**Finding the right biaxial strain in the (111) plane for a chosen volume per atom in SiC2N4 (Pn-3m)**

The task is to find the biaxial strain in the (111) plane at which SiC2N4 (Pn-3m) has a volume per atom of 20.380 Å³, within 0.030 Å³, using HSE06 calculations in VASP 6.6.1. The search is confined to 0, +1.2, +2.4 and +3.6 %, as these are the only settings at which runs can be made.

To begin with, a calculation at +3.6 % yields 20.307 Å³. A shortfall at the very edge of the range tells us where not to look. The search therefore continues on the one remaining side with +1.2 %, which returns 20.767 Å³.

Since +1.2 % and +3.6 % bracket the target, +2.4 %, which lies between them, comes next. The result is 20.375 Å³. This lands close enough to the target of 20.380 Å³, and the search stops there. Interpolated between the calculated points, the setting for exactly 20.380 Å³ comes to about +2.38 %.